This search looks for the strain along [0001] under uniaxial stress that gives Sn3SeS5 (P3m1) a density of 4.77 g/cm³, within 0.01 g/cm³. All runs use PBE+D3(BJ) in CP2K. The available settings are -3, -1.5, 0, +1.5 and +3 %, and no others can be run.

The first run, at -3 %, gives 4.88 g/cm³.

We know that stretching a crystal usually lowers its density. With the current value too high, that points toward -1.5 %, which comes out at 4.83 g/cm³.

The last two runs, joined by a straight line, point to about +0.3 %. So we take 0 %, the closest available setting, which gives 4.77 g/cm³.

That lands within the tolerance, so we are done after three runs.